## Finding a crystal with a given shear modulus among crystals that contain aluminium

We look for a crystal among 11 crystals that contain aluminium whose shear modulus is 51 GPa, to within 5 GPa. Candidates are calculated one by one with PET-OMAD-S in UPET 0.3.1. We already have the formation energy of every candidate from earlier calculations. These values are:

```
candidate   structure  formation energy (eV/atom)
YScAl4N6           Cm                      -1.539
Sc2Al2InN5       C2/m                      -1.257
AlB2N3           P3m1                      -1.084
AlBP2             R3m                      -0.219
ScAl2GaN4        R-3m                      -1.211
ScAlInN3           Cc                      -1.079
TiAlWSn3           Cc                      -0.040
Sc4AlN5          I4/m                      -1.882
AlBPN             R3m                      -0.812
AlGaIn2As4       P3m1                      -0.257
Al3As2N        Cmc2_1                      -0.664
```

The choice is guided by what earlier results show for crystals that contain aluminium: where the formation energy is higher, the shear modulus is mostly lower. For the first candidate, AlGaIn2As4, the shear modulus comes out as 29 GPa. Since the value falls short of the target, Al3As2N was taken next because of its lower formation energy of -0.664 eV/atom. The result is 48 GPa. The search therefore ends with this crystal.